The question was at which share of Si replaced by Au the distance to the site's neighbours of SiC (wurtzite) reached 2.1069 Å, within 0.0030 Å. We answered it with MACE-MPA-0 calculations in MACE 0.3.16. The answer had to come from runs at 0, 2.78, 4.17 and 6.25 %. Those were the only settings allowed.

At 6.25 %, the first run gave 2.1200 Å. The first run sat at the edge of the available settings, and its value came out too high. That left one side to search. 4.17 % came next and gave 2.1155 Å. Fitting a straight line to the last two points gave about 0.2 %. At 0 %, the nearest available setting, the value was 1.9036 Å. The target lay between the results at 0 % and 4.17 %. So we tried 2.78 %, between them. It gave 2.1089 Å. That met the tolerance. The search was over after four runs. The runs, interpolated, put exactly 2.1069 Å at about 2.75 %.